To find a band gap of 1.964 eV, within 0.080 eV, among 11 crystals that contain nitrogen, we evaluate the candidates one at a time with PBE in VASP. Earlier calculations give the mean nearest-neighbour distance of each candidate, as the table below lists.

```
candidate,structure,mean nearest-neighbour distance (Å)
ScAlInN3,C2/c,2.15
AlGaBiN,Pmm2,2.19
YBe2N2Cl,P-6m2,2.01
In2SeN,R-3m,2.58
Ge3Sn3P6N2,P-6,2.16
Al2GaInN4,Pmm2,1.93
Mo2N,P6_3/mmc,2.17
NbVCN,Pmm2,2.16
TaVCN,Pmm2,2.16
ZrSi3GeSnN8,Pm,1.82
AlNO4,I-4,1.45
```

For crystals that contain nitrogen, earlier results link a larger mean nearest-neighbour distance to a smaller band gap in most cases, and the search relies on this link.

We begin with Ge3Sn3P6N2 and obtain 0.523 eV. That is too low, so the next candidate has a smaller mean nearest-neighbour distance: Al2GaInN4, at 1.93 Å. It gives 1.198 eV. To raise the result, the next candidate is ZrSi3GeSnN8, whose mean nearest-neighbour distance of 1.82 Å is smaller. It gives 1.892 eV. This crystal fits the target of 1.964 eV, and the search concludes after three runs in total.